The aim here is to find the biaxial strain in the (0001) plane that gives MoSe2 (P6_3/mmc) a maximum zone-centre phonon frequency without LO shift of 340.84 cm⁻¹, within 0.60 cm⁻¹. I ran the calculations with PBE+D3(BJ) in VASP. The available settings are -1.5, 0, +1.5 and +3 %. No runs are possible between or beyond these values.

I started at 0 %, which gave 350.09 cm⁻¹.
The result lies above the target, but one run says nothing about the direction, so I added a run at +3 %. That gave 341.06 cm⁻¹.
Since this lies within the tolerance, no further runs were needed. The search took two runs in total.